### Search over strain along [001] under uniaxial stress for a target density in TiVCo2Si2 (Pmc2_1)

We run VASP 6.6.1 with PBE at several values of the strain along [001] under uniaxial stress until the density of TiVCo2Si2 (Pmc2_1) lies within 0.006 g/cm³ of 5.997 g/cm³. Runs are possible only at -2.4, -1.2, 0, +1.2 and +2.4 %, and the search therefore stays within this set.

Starting at 0 %, we find 6.032 g/cm³. The current value is too high. Since stretching a crystal usually lowers its density, the search moves to +2.4 %, which gives 5.969 g/cm³.

The last two runs define a line that meets the target at roughly +1.3 %. We take the nearest setting, +1.2 %, and get 6.000 g/cm³. That meets the tolerance, so no further run is needed.